Finding a target formation energy among crystals that contain vanadium

Question: which of 8 crystals that contain vanadium reaches a formation energy of -1.4534 eV/atom, within 0.0600 eV/atom? Candidates are taken one by one and calculated with PBE in VASP 6.6.1.

The table below gives the known mean atomic mass of each candidate.

<table>
<tr><th>candidate</th><th>structure</th><th>mean atomic mass (u)</th></tr>
<tr><td>Li2ScVRh4</td><td>R-3m</td><td>65.2</td></tr>
<tr><td>ZrTi4V2N7</td><td>R3m</td><td>34.5</td></tr>
<tr><td>ZrV2</td><td>cubic Laves</td><td>64.4</td></tr>
<tr><td>V5Si2Ge</td><td>I4/mcm</td><td>47.9</td></tr>
<tr><td>TiVW2O10</td><td>Pmm2</td><td>44.7</td></tr>
<tr><td>VCrS4</td><td>Cmmm</td><td>38.5</td></tr>
<tr><td>VMoN2</td><td>Imm2</td><td>43.7</td></tr>
<tr><td>V4Ag2O11</td><td>C2/m</td><td>35.0</td></tr>
</table>

Among crystals that contain vanadium, a higher mean atomic mass has mostly gone with a higher formation energy in earlier results. The search uses this to pick candidates.

The search begins with ZrV2, whose formation energy is 0.0416 eV/atom. The result is too high. We move to a crystal with a lower mean atomic mass, VMoN2 (43.7 u), which gives -0.7964 eV/atom. Above the target. Next is ZrTi4V2N7, with a mean atomic mass of 34.5 u, which is lower. The calculation gives -1.4932 eV/atom. The result is within the tolerance. This is the crystal we were searching for.